For Au2Bi (cubic Laves) we ask which pressure gives an elastic constant C11 of 176.0 GPa within 2.0 GPa. The answer comes from a series of PET-OMAD-S calculations carried out in UPET. Our choice is restricted to 0, 2, 4 and 6 GPa, because these are the only settings at which a run can be done.

The first run, at 0 GPa, gives 147.5 GPa. With the first run at one end of the range giving too low a value, the search can only continue toward the other end. The next step is 4 GPa, which yields 174.8 GPa. Since this lies within the tolerance, we stop here.